Our target is a surface energy of 1.727 J/m² for CoNi2Si6 (Immm), with a tolerance of 0.009 J/m². The quantity to vary is the thickness of a film with (001) faces. Calculations are done with PBEsol in VASP. Runs are possible only at the settings 5.7, 11.3, 17 and 22.6 Å.

A first calculation at 17 Å yields 1.560 J/m². That is too low. A single point does not show the trend. A run at 11.3 Å gives 1.574 J/m².

We are closer, but still short of the target. We push on to 5.7 Å and get 1.726 J/m². This lies within the tolerance, so we are done.